Calculations with rigid-ion Morse in LAMMPS 22 Jul 2025 are used to locate the pressure at which the lattice parameter a of AlCuO2 (R-3m) reaches 2.796 Å to within 0.002 Å. Runs are limited to 0, 2, 4, 6 and 8 GPa, and no intermediate settings are available.

A first calculation is made at 0 GPa and gives 2.834 Å.

Physically, pressure usually shortens the lattice parameters. As the value so far is too high, the next run was made with 4 GPa, which yields 2.808 Å.

From the last two runs, a linear estimate puts the target at roughly 5.8 GPa. The run at 6 GPa, the nearest available setting, gives 2.796 Å.

The deviation from the target is now within the tolerance. In all, three runs were made.